**Choosing a crystal with a set surface energy from a group of films with (11-20) faces**

I wanted to find out which of 15 films with (11-20) faces had a surface energy of 1.4 J/m², within 0.1 J/m². The candidates were calculated one at a time with PET-OMat-S+D3(BJ) in UPET. Before the search, the mean nearest-neighbour distance of each candidate was collected from earlier calculations:

| candidate | crystal structure | film | mean nearest-neighbour distance (Å) |
|---|---|---|---|
| Al2AsP(11-20) | R3m | 11.8 Å | 2.3672 |
| Al3In2AsP4(11-20) | R3m | 8.0 Å | 2.3871 |
| Al2GaAsP2(11-20) | P3m1 | 7.8 Å | 2.3537 |
| MgCdSe2(11-20) | P3m1 | 4.3 Å | 2.5439 |
| GaInAsP(11-20) | R3m | 6.2 Å | 2.4246 |
| ZnCdSe2(11-20) | R3m | 12.6 Å | 2.4847 |
| SrAgAs(11-20) | P6_3/mmc | 8.9 Å | 2.7645 |
| GaAlN2(11-20) | P3m1 | 9.5 Å | 1.8682 |
| Al3SbAs2(11-20) | P3m1 | 4.1 Å | 2.4545 |
| GaAlP2(11-20) | R3m | 5.8 Å | 2.3382 |
| MgZn3O4(11-20) | P3m1 | 4.9 Å | 1.9174 |
| MgZnSe2(11-20) | P3m1 | 4.1 Å | 2.4309 |
| AlGaO3(11-20) | R-3 | 4.9 Å | 1.8417 |
| Zn2TeSe(11-20) | R3m | 6.2 Å | 2.4662 |
| InSb(11-20) | wurtzite | 4.7 Å | 2.8197 |

For films with (11-20) faces, earlier results had shown that a larger mean nearest-neighbour distance mostly went with a lower surface energy. The next candidate was chosen with this in mind.

For the first candidate, Al2GaAsP2(11-20), the surface energy was 1.0 J/m².

The value was too low. The next candidate therefore had a smaller mean nearest-neighbour distance: GaAlP2(11-20), with 2.3382 Å, which gave 1.1 J/m².

Since the result was below the target, I moved to a smaller mean nearest-neighbour distance and took MgZn3O4(11-20) (1.9174 Å). This gave 1.4 J/m².

The result was within the tolerance, so this crystal was the one looked for.